## Density of ZnAl2SiO6 (P-3m1) as a function of pressure

Search for the pressure that brings the density of ZnAl2SiO6 (P-3m1) to 4.010 g/cm³, within 0.010 g/cm³. The values are calculated with PBE+D3(BJ) in VASP. Runs can be made only at 0, 1.5, 3 and 4.5 GPa. Settings in between cannot be run.

The first run is at 0 GPa. It gives 3.926 g/cm³. Because pressure raises the density and the current value is too low, the next setting to try is 1.5 GPa. This yields 4.012 g/cm³. The tolerance is met. The search stops here. For exactly 4.010 g/cm³, interpolation gives about 1.47 GPa.